### Finding the biaxial strain in the (0001) plane at which MoN (P6_3mc) reaches a target mean nearest-neighbour distance

Using PBEsol in VASP, we searched for the biaxial strain in the (0001) plane at which the mean nearest-neighbour distance of MoN (P6_3mc) equalled 2.130 Å within 0.001 Å. Runs could be carried out only at -3, -2, -1 and 0 %, so the search was restricted to these settings.

We began at −2 % and obtained 2.126 Å.

The result so far was too low. Since stretching a crystal usually moves its atoms apart, the next run used −1 %, which gave 2.130 Å. With the result inside the tolerance around the target of 2.130 Å, the search finished after two runs.